Candidates among crystals of space group I4mm with a prescribed volume per atom

Sought: a crystal among 10 crystals of space group I4mm whose volume per atom is 9.38 Å³, within 0.30 Å³. The volume per atom is obtained with PET-OMAD-S in UPET, for one candidate at a time.

Below, the mean atomic mass, already known for every candidate, is listed.

```
candidate  mean atomic mass (u)
MoSiC                        45
Ti2VCN2                      31
ZnSnPbS3                     81
AlCuAg                       66
ZrIrSi3                      74
TaSbO5                       55
LaCo2SiGe                    71
GaCuAg                       80
SrAuSi3                      74
InCuAg                       95
```

In the earlier results for crystals of space group I4mm, the volume per atom was mostly larger for crystals whose mean atomic mass is higher. This trend guided the order in which candidates were examined.

First, InCuAg is calculated, giving a volume per atom of 16.46 Å³. With the result too high, TaSbO5 is taken next, as its mean atomic mass of 55 u is lower. It gives 18.47 Å³. The result for TaSbO5 does not follow the rule of thumb and lies further from the target. Other factors besides the mean atomic mass evidently play a part. The search continues. A crystal with a lower mean atomic mass is required, as the last value is too high. Ti2VCN2, whose mean atomic mass is 31 u, yields 9.18 Å³. The target 9.38 Å³ is thereby met, so this crystal was taken as the one looked for.